I looked for a crystal among 11 crystals with the cubic perovskite structure with an elastic constant C12 of 72.8 GPa, within 3.0 GPa, calculating the elastic constant C12 for one candidate at a time with PET-OMat-S in UPET 0.3.1. Earlier calculations provide the volume per atom for each candidate, as listed in the following table.

| candidate | volume per atom (Å³) |
|---|---|
| RbSnBr3 | 40.59 |
| CsHgCl3 | 31.49 |
| CsBiO3 | 17.28 |
| HfPbO3 | 14.32 |
| YTiS3 | 20.38 |
| KGeI3 | 42.26 |
| RbGeBr3 | 34.73 |
| SmAgO3 | 13.32 |
| SrZrO3 | 14.54 |
| RbPbBr3 | 42.81 |
| NbPbO3 | 13.88 |

In earlier results for crystals with the cubic perovskite structure, the ones whose volume per atom is larger mostly have an elastic constant C12 that is lower. This trend, which I apply only within crystals with the cubic perovskite structure, guided the choice.

Starting with HfPbO3, I obtain 88.6 GPa. Because this is too high, I picked YTiS3 next, with a larger volume per atom (20.38 Å³). The calculation yields 57.0 GPa. Drawing a straight line through the two most recent results gives a volume per atom of roughly 17.35 Å³. I therefore calculated CsBiO3 (17.28 Å³), the nearest candidate left, and obtained 36.3 GPa. The result of CsBiO3 departs from the expected trend and moves away from the target, so more than the volume per atom is involved. The search went on. To raise the result, I turned to SrZrO3, which has a smaller volume per atom of 14.54 Å³. Its result is 73.8 GPa. With this result, the crystal meets the target value 72.8 GPa, and no further candidates were needed.